## Finding the strain along [110] under uniaxial stress that gives ZrHfN2F2 (P-4m2) a chosen density

Using PBE in GPAW, we look for the strain along [110] under uniaxial stress that gives ZrHfN2F2 (P-4m2) a density of 7.99 g/cm³, within 0.01 g/cm³. We are restricted to the settings 0, +1, +2 and +3 %, since these are the only ones for which calculations can be run.

A first calculation at +2 % yields 7.91 g/cm³. It helps here to recall that stretching a crystal usually lowers its density. The value obtained so far is too low, so the next run uses 0 %, on the side this indicates, and yields 8.01 g/cm³. The results at 0 % and +2 % now bracket the target. A run at +1 %, between them, gives 7.96 g/cm³. Between the results for 0 % and +1 %, which are neighbours among the available settings, lies the target of 7.99 g/cm³. Neither result falls within the tolerance, so no setting satisfies the search. The nearer is 0 %, giving 8.01 g/cm³, and a straight line between the two results would reach the target at about +0.4 %.